The question is which of 9 selenium-doped crystals reaches a maximum gap near the Fermi level of 4.5 eV, give or take 0.1 eV. Each candidate gets its own r2SCAN calculation in the unnamed code. Here is the change in volume per atom of each candidate, from earlier calculations:

```
candidate	crystal structure	defect	change in volume (%)
Ca2SiO4	I4/mmm	Se-doped, cell of 35 atoms	8.5
GaInO3	P6_3/mmc	Se-doped, cell of 30 atoms	5.5
Mg3BN3	P6_3/mmc	Se-doped, cell of 56 atoms	3.9
MgZn3O4	P3m1	Se-doped, cell of 32 atoms	4.7
Al3GaIn2N6	P3m1	Se-doped, cell of 36 atoms	5.2
CdTe	zinc blende	Se-doped, cell of 32 atoms	-1.2
ZnGeO3	R3c	Se-doped, cell of 40 atoms	5.2
Ba2In2O5	Ima2	Se-doped, cell of 36 atoms	4.4
ZnAg2SnS4	I-42m	Se-doped, cell of 32 atoms	0.9
```

Earlier results for selenium-doped crystals show that those with a larger change in volume per atom mostly have a larger maximum gap near the Fermi level. We can use that to guide the choice. Starting with Se-doped CdTe, the result is 1.1 eV. Too low. Next is Se-doped Ca2SiO4, whose change in volume per atom is larger at 8.5 %, and it gives 4.5 eV. That's within the tolerance of the target, so we have found our crystal.